# How the pressure can be chosen to give AlSb (zinc blende) a set volume per atom

We now ask at which pressure the volume per atom of AlSb (zinc blende) reaches 29.036 Å³, to within 0.100 Å³, and we answer this with calculations using PET-OMat-S in UPET 0.3.1. The only settings at which we can run the calculation are 0, 1.5, 3 and 4.5 GPa.

At 3 GPa, the first calculation gives a value of 28.633 Å³. So far the result is too low. Physics tells us that pressure lowers the volume per atom, and following that hint we move to 0 GPa, where the value comes out at 30.227 Å³. Because the target sits between the results at 0 GPa and 3 GPa, we next try 1.5 GPa, between those settings, and find 29.371 Å³. The target of 29.036 Å³ falls between the results for 1.5 GPa and 3 GPa, two adjacent settings, and neither is close enough to count. We therefore report the closer one, 1.5 GPa, with 29.371 Å³, and note that a linear estimate puts the target at about 2.2 GPa.